### Locating a target ionisation energy for C (diamond) by scanning the thickness of a hydrogen-capped film with (111) faces

We determine the thickness of a hydrogen-capped film with (111) faces at which the ionisation energy of C (diamond) reaches 4.28 eV within 0.03 eV, using HSE03 calculations in the unnamed plane-wave code. Before the present calculations, each structure was relaxed with PBEsol. We considered exclusively the values 4.1, 6.2, 8.2 and 10.3 Å.

Starting from 8.2 Å, the result is 4.09 eV. Below target after one run, the search continues at 10.3 Å, with a result of 3.99 eV. Going back the other way to 6.2 Å gives 4.26 eV. Agreement with the target of 4.28 eV is within the tolerance, which concludes the search after three runs.

All runs described above are listed below in the order in which they were performed.

| thickness (Å) | ionisation energy (eV) |
|---|---|
| 8.2 | 4.09 |
| 10.3 | 3.99 |
| 6.2 | 4.26 |